## Searching lead-doped crystals that contain carbon for a target change in volume per atom

We are looking for a crystal among 8 lead-doped crystals that contain carbon whose change in volume per atom is 0.43 %, give or take 0.10 %. Each candidate is calculated separately with SevenNet-0 in SevenNet 0.13.0.

Earlier calculations give the distance to the site's neighbours for each of the candidates, as listed below.

| candidate | crystal structure | defect | mean distance to neighbours (Å) |
|---|---|---|---|
| Hf3Ti3C2N4 | Cm | Pb-doped, cell of 36 atoms | 2.4411 |
| Zr2Hf2C3N | R-3m | Pb-doped, cell of 32 atoms | 2.4966 |
| TiNbInC | P-6m2 | Pb-doped, cell of 32 atoms | 3.1252 |
| TaNb2CN2 | P3m1 | Pb-doped, cell of 24 atoms | 2.4541 |
| SiSnC2 | P3m1 | Pb-doped, cell of 36 atoms | 2.2078 |
| TiNb2CN2 | P-3m1 | Pb-doped, cell of 24 atoms | 2.4085 |
| Nb2SnC | P6_3/mmc | Pb-doped, cell of 32 atoms | 3.1566 |
| Si4GeSnC4 | I-4 | Pb-doped, cell of 40 atoms | 2.6144 |

Among lead-doped crystals that contain carbon, a larger distance to the site's neighbours mostly goes with a smaller change in volume per atom, according to earlier results. That helps us decide which candidate to try. For Pb-doped TiNb2CN2, the first crystal we try, the result is 4.54 %. We are above the target. The next crystal, Pb-doped Nb2SnC, has a larger distance to the site's neighbours (3.1566 Å) and gives 0.43 %. Its value is close enough to 0.43 %, which makes it the crystal we wanted. The search took two runs.